Finding the strain along [001] under uniaxial stress at which Cd2HgTe2S (Imm2) reaches a given uniaxial stress

The question is at which strain along [001] under uniaxial stress the uniaxial stress of Cd2HgTe2S (Imm2) reaches 0.205 GPa, within 0.040 GPa. I answered it with LDA calculations in CP2K. The setup allows runs at -1.6, -0.8, +0.8 and +1.6 % and at no other settings.

The first setting is -1.6 %. The result is -0.380 GPa. The value so far is too low. Since more stretching needs more tensile stress, the next run was -0.8 %, which gave -0.192 GPa. From a straight line through the last two points, the target falls at about +0.89 %. At +0.8 %, the nearest setting, the result is 0.199 GPa. That is within the tolerance of the target, so the search ends here.